## Finding the right pressure for the density of Sr2ZrSnO6 (P4/mmm)

Our aim was to tune the pressure until the density of Sr2ZrSnO6 (P4/mmm) came within 0.02 g/cm³ of 5.91 g/cm³. All runs were done in GPAW 26.7.0 with PBEsol. Only the settings 0, 3, 6, 9 and 12 GPa were possible for the runs.

At 0 GPa, the result is 5.85 g/cm³. Since pressure raises the density and our value was too low, it made sense to try 3 GPa next. That run gave 5.95 g/cm³. In the end no setting worked. The settings 0 GPa and 3 GPa are neighbours, and 5.91 g/cm³ falls between their results, yet both miss the tolerance. The nearest is 3 GPa, giving 5.95 g/cm³, and a linear interpolation puts the target at roughly 1.8 GPa.